# The biaxial strain in the (10-10) plane at which Ge3N4 (P31c) has the wanted minimum direct gap

Goal: find the biaxial strain in the (10-10) plane at which Ge3N4 (P31c) has a minimum direct gap of 2.05 eV (±0.02 eV). All runs used PBEsol in Quantum ESPRESSO. Runs are only available at -2, -1, 0, +1 and +2 %.

Starting at 0 %: 2.26 eV. Too high. With one point the direction is unclear, so a second run at +2 % gives 2.05 eV. That is within the tolerance, so the search stops here.